## The mean nearest-neighbour distance of crystals that contain phosphorus: a targeted screening

Among 13 crystals that contain phosphorus, we seek one whose mean nearest-neighbour distance equals 1.59 Å within 0.03 Å, evaluating the candidates one after another with PBEsol in VASP 6.6.1.

Each candidate's mean atomic mass, already known, appears in the table below.

```
candidate  structure  mean atomic mass (u)
Al2B2SbP3         Cm                  36.3
CaAlPO        P6_3mc                  28.5
TaWMo3P5        P3m1                  80.8
Al2GaAsP2         Cm                  43.4
Cd2SiSnP4        I-4                  61.9
Al2GaP3           Cc                  36.1
TiPO4           Cmcm                  23.8
TaNbPN            P1                  79.7
LaEuP2O8       I-4m2                  40.1
Al4In2PN5       P3m1                  36.5
AlGa3SbP3       Pmm2                  56.4
AlGaAsP           Pm                  50.7
InPO4           Cmcm                  35.0
```

The choice of candidates was guided by earlier results for crystals that contain phosphorus, in which a higher mean atomic mass mostly came with a larger mean nearest-neighbour distance. We begin with LaEuP2O8, which gives 1.69 Å. Since the result lies above the target, we turn to a crystal with a lower mean atomic mass, namely InPO4 (35.0 u), which yields 1.63 Å. Following a linear estimate of about 31.6 u for the mean atomic mass, we choose CaAlPO, the closest remaining candidate at 28.5 u, and obtain 2.05 Å. The result for CaAlPO moved away from the target, against the rule of thumb, so the mean atomic mass is not all that counts. The search continues. With the result too high, the search moves to TiPO4, whose mean atomic mass of 23.8 u is lower, and obtains 1.61 Å. That places it within the tolerance, and the search concludes after four runs.